Among 12 crystals that contain calcium, we look for one whose band gap equals 4.2 eV within 0.2 eV. GPAW calculates the band gap at the GLLB-SC level for one candidate at a time. A prior PBEsol relaxation fixes the structures used here.

The table below lists the known mean atomic mass of each candidate.

```
candidate          mean atomic mass (u)
CaZn2O3 (P3m1)                    36.47
SrCaTi2O6 (Cmcm)                  31.94
CaZnTeSe (R3m)                    78.01
Ca2PI (R-3m)                      59.51
CaMgO2 (R-3m)                     24.10
CaGa2As2 (P2_1/c)                 65.87
CaPbS2 (R-3m)                     77.85
CaC2 (I4/mmm)                     21.37
Ca3SbN (Pm-3m)                    51.20
Ca2SnO4 (Pbam)                    37.55
Ca2SeS (P4/mmm)                   47.80
CaH2 (Pnma)                       14.03
```

The choice draws on earlier results for crystals that contain calcium: where the mean atomic mass is higher, the band gap is mostly smaller. The first candidate is CaGa2As2, with a band gap of 1.7 eV. The result falls short of the target. We move to a lower mean atomic mass and take CaZn2O3 (36.47 u), which yields 3.1 eV. Too low. The next choice is CaMgO2, with a lower mean atomic mass of 24.10 u, and it returns 8.0 eV. The linear estimate from the last two results points to a mean atomic mass near 33.69 u. We take SrCaTi2O6 (31.94 u), the nearest of those left, and get 4.2 eV. This crystal fits the target of 4.2 eV, and the search stops here.